Task: find the biaxial strain in the (0001) plane at which the density of Ge3C (P3m1) reaches 5.081 g/cm³, within 0.010 g/cm³. Calculations with GFN1-xTB in tblite. Runs are available only at -1.6, -0.8, 0, +0.8 and +1.6 %.

Run 1, at 0 %: 5.143 g/cm³.

+1.6 % was chosen next because stretching a crystal usually lowers its density and the value so far is too high. It gives 5.024 g/cm³.

A line through the last two results gives about +0.83 %. Nearest setting is +0.8 %, result 5.084 g/cm³.

The result is close enough to 5.081 g/cm³. Search ends.

Run list, in order of execution:

| strain (%) | density (g/cm³) |
|---|---|
| 0 | 5.143 |
| 1.6 | 5.024 |
| 0.8 | 5.084 |